Adjusting biaxial strain in the (110) plane to reach a target strain normal to the plane for InP (zinc blende)

The aim here is to find the biaxial strain in the (110) plane for which InP (zinc blende) has a strain normal to the plane of 0.7 %, to within 0.1 %. Calculations were carried out with VASP 6.6.1 at the r2SCAN0 level. Runs are available at -2, -1, +1 and +2 % and at no other settings.

The initial setting of −2 % results in 1.5 %. The current value is too high. As a crystal that is stretched in a plane usually gets thinner across it, the appropriate next setting is +1 %, and this yields −0.7 %. A straight line through the last two runs reaches the target at about −0.9 %. The nearest available setting is −1 %, which gives 0.7 %. As this falls within the tolerance, the search stops, having taken three runs in total.